## Which strain along [001] under uniaxial stress gives Nb2Co2SiGe (P-4m2) the wanted density

At what strain along [001] under uniaxial stress does the density of Nb2Co2SiGe (P-4m2) reach 7.642 g/cm³, within 0.009 g/cm³? Calculations with MS-PBEl in VASP 6.6.1 answer the question. The calculations could be run only at -2.4, -1.2, 0, +1.2 and +2.4 %.

The search begins at 0 %, which gives 7.549 g/cm³.

The value stands too low at this point. Because stretching a crystal usually lowers its density, the right move is clear. The search goes to −2.4 %. There it finds 7.638 g/cm³.

That counts as a match for 7.642 g/cm³. The search stops after two runs.